**Target maximum zone-centre phonon frequency without LO shift among crystals of space group R3m**

We want to find, among 11 crystals of space group R3m, one with a maximum zone-centre phonon frequency without LO shift of 921 cm⁻¹, give or take 30 cm⁻¹. Candidates are calculated one after another with PET-OMAD-S in UPET. The following table lists the candidates together with their mean atomic mass, known beforehand.

```
candidate	mean atomic mass (u)
TaVSiC	68.00
Zn4Te2SeS	78.47
In5Sb4P	109.21
In2B3As4N	57.58
NaCNO	16.25
Ga3B2Sb2P3	56.72
Zn3Hg2SeS4	80.45
Hg5Te3Se2	154.37
CuGe4Te2Se3	84.62
LiSiGe	35.88
GeSiC2	31.18
```

In earlier work on crystals of space group R3m, the maximum zone-centre phonon frequency without LO shift has generally been lower where the mean atomic mass is higher, so we pick candidates with that in mind.

A first calculation, for Ga3B2Sb2P3, yields a maximum zone-centre phonon frequency without LO shift of 688 cm⁻¹.

Since the value is too low, a crystal with a lower mean atomic mass comes next. That is LiSiGe, at 35.88 u, and it yields 437 cm⁻¹.

The result for LiSiGe has moved away from the target, against the rule of thumb, so the mean atomic mass is clearly not all that counts. The search continues. Since the value is too low, a crystal with a lower mean atomic mass comes next. That is NaCNO, at 16.25 u, and it yields 2236 cm⁻¹.

The last two results, taken on a straight line, reach the target at a mean atomic mass of approximately 30.60 u. The candidate closest to this value is GeSiC2 (31.18 u), for which the result is 928 cm⁻¹.

This is the crystal in question, found after four runs.